# Finding a chosen electron affinity in one of the films with (010) faces

Which of 9 films with (010) faces has an electron affinity of 2.486 eV, within 0.040 eV? The electron affinity is calculated for one candidate at a time, with HSE06@PBE in GPAW 26.7.0. The input structures had been relaxed with r2SCAN first. Known band gaps from earlier calculations, listed by candidate:

```
candidate       crystal structure              film  band gap (eV)
Si5Sn(010)                   Imm2  17.8 Å, H-capped          1.094
SrCaZn4P4(010)               C2/m             8.0 Å          2.039
Ag4TeSe(010)                   Pc             4.3 Å          2.028
LaAsTe(010)                  Pnma             8.3 Å          1.336
AlGa2As2P(010)               Imm2             5.9 Å          0.941
MgZnO2(010)                    Cm             4.9 Å          3.864
HfO2(010)                  Pca2_1            15.0 Å          5.403
GaAlSb2(010)               Pmc2_1            15.0 Å          1.160
Cd2TeSe(010)               Pmn2_1             8.9 Å          2.001
```

Known trend for films with (010) faces: as band gap rises, electron affinity mostly falls. The choice of candidates follows this.

1. The search starts with LaAsTe(010), which gives 3.023 eV.
2. The result is above the target. SrCaZn4P4(010) has a larger band gap (2.039 eV) and is tried next. It gives 2.461 eV.

This is the crystal the search was for. The search ends.